**Search over biaxial strain in the (111) plane for a target minimum direct gap in AlAs (zinc blende)**

Below, the biaxial strain in the (111) plane is varied for AlAs (zinc blende) until its minimum direct gap lies within 0.02 eV of 1.73 eV. The calculations were done in VASP 6.6.1 with PBEsol. Keep in mind that runs exist for -0.8, 0, +0.8 and +1.6 % only.

At 0 %, the first run gives 1.90 eV. That is too high, and one run alone does not show which way to go, so a second run is made at +1.6 %. It gives 1.57 eV. Drawing a straight line through the last two results, we expect the target at about +0.82 %. The run at +0.8 %, the nearest setting we can use, gives 1.73 eV. With this result the target of 1.73 eV is met, and the search ends.